Among 13 films with (11-20) faces, we look for an electron affinity of 3.1 eV within 0.1 eV, calculating one candidate after another with PBE in Quantum ESPRESSO 7.5.

Known values of the band gap, from earlier calculations, are as follows:

```
candidate          crystal structure             film  band gap (eV)
Si3Sn(11-20)                    P3m1  8.1 Å, H-capped           1.51
MgZnCdO3(11-20)                 P3m1            4.7 Å           1.12
AlBN2(11-20)                     R3m            7.2 Å           1.81
NaSbSeS(11-20)                   R3m           10.2 Å           1.07
Y2Te2O(11-20)                  P-6m2            8.0 Å           0.89
MgCdS2(11-20)                   P3m1            4.1 Å           2.88
MgZn3SeS3(11-20)                 R3m            7.9 Å           2.46
GaIn2SbP2(11-20)                P3m1            6.4 Å           0.54
CdSiSbN(11-20)                  P3m1            5.9 Å           0.81
LiO(11-20)                  P6_3/mmc            7.9 Å           1.91
Ca2Zn2SeS3(11-20)               P3m1            8.3 Å           2.37
ScInCdO4(11-20)                  R3m            7.0 Å           1.49
Li2HfF6(11-20)                 P-31m            7.5 Å           4.52
```

Candidates are chosen using a trend seen in earlier results for films with (11-20) faces. Those with a larger band gap mostly show a smaller electron affinity.

We begin with LiO(11-20), which gives 2.6 eV. The value is short of the target, so we pick NaSbSeS(11-20), whose band gap is smaller at 1.07 eV. The calculation gives 3.6 eV. A straight line through the last two results puts the target at a band gap of about 1.49 eV. Of the remaining candidates, ScInCdO4(11-20) comes nearest (1.49 eV), and it gives 4.1 eV. ScInCdO4(11-20) did not follow the expected trend: its result lies further from the target. Other factors besides the band gap matter, and the search continues. To bring the value down, the next candidate has a larger band gap. This is AlBN2(11-20) at 1.81 eV, giving 3.0 eV. This crystal falls within the tolerance and is therefore the match. The search took four runs.